## Searching crystals that contain germanium for a chosen effective electron mass

We search 11 crystals that contain germanium for an effective electron mass of 1.59 mₑ, within 0.04 mₑ, calculating one candidate at a time with PBE in VASP.

From earlier calculations, each candidate has the following band gap:

| candidate | band gap (eV) |
|---|---|
| SiGeSnO6 (P1) | 2.9 |
| Zr6SiGeO16 (C2) | 4.0 |
| Zn5Ge3O8 (Pm) | 1.5 |
| Cd2SiGeO6 (R3) | 1.8 |
| Zr2Pt2SiGe (R3m) | 1.3 |
| Zn2Ga2CdGeO8 (Cm) | 0.6 |
| Mg2SiGeO6 (Cm) | 3.2 |
| GeTe (R3m) | 0.5 |
| Li8GePbO8 (Amm2) | 1.9 |
| Ge5SnN8 (I-4) | 1.1 |
| Cs2GePbI6 (P4/m) | 1.0 |

The choice follows a trend seen in earlier results for crystals that contain germanium. Those with a larger band gap mostly have a larger effective electron mass.

Our first choice, Li8GePbO8, yields 0.64 mₑ. The value is too low. Next comes Zr6SiGeO16, whose band gap of 4.0 eV is larger, and it gives 1.60 mₑ. This crystal meets the requirement, and we end the search.